The search covers 11 crystals that contain scandium, looking for a band gap of 0.79 eV with a tolerance of 0.09 eV. Each candidate is calculated separately with LDA in GPAW 26.7.0. Geometries come from a separate, earlier relaxation with r2SCAN. The search can draw on the mean atomic mass, which is known for every candidate:

| candidate | structure | mean atomic mass (u) |
|---|---|---|
| YScGaN3 | Imm2 | 41 |
| BaSrScNbO6 | R3 | 46 |
| Sc3AlB2N6 | Cm | 22 |
| KScTi2O6 | Amm2 | 28 |
| Li2ScAsS4 | C2/m | 33 |
| LaSc4InN6 | C2/m | 43 |
| ScAuSi | P-6m2 | 90 |
| Li2ScSbS4 | C2/m | 39 |
| Ba2ScBiO6 | P4/mmm | 62 |
| Sc5GeTe4 | I4/m | 81 |
| Y2Sc4Al3InN10 | C2/m | 35 |

Among crystals that contain scandium, a higher mean atomic mass mostly goes with a smaller band gap, according to earlier results. The search uses this trend to pick the next candidate. The first candidate is Li2ScSbS4, with a band gap of 1.06 eV. A value that is too high calls for a higher mean atomic mass, so LaSc4InN6, whose mean atomic mass is 43 u, is calculated next, giving 0.82 eV. The search therefore ends here, with this crystal as the one sought.